**How the pressure controls the minimum direct gap of LaLuAl2O6 (P-3m1)**

The task is to find the pressure at which LaLuAl2O6 (P-3m1) has a minimum direct gap of 3.98 eV, to within 0.02 eV, using calculations with PBEsol in GPAW. The calculations in this exercise can only be run at the following settings: 0, 5, 10, 15 and 20 GPa.

Our first run is at 15 GPa, and it comes out at 3.91 eV.

The result falls short of the target. To find out which way to move, we need a second run, at 10 GPa, and this one gives 3.84 eV.

A straight line through the last two runs reaches the target at about 20.0 GPa. The nearest available setting is 20 GPa, and it gives 3.97 eV.

This result is within the tolerance, which completes the search.

The runs discussed so far are summarised below, in the sequence in which they were performed.

| pressure (GPa) | minimum direct gap (eV) |
|---|---|
| 15 | 3.91 |
| 10 | 3.84 |
| 20 | 3.97 |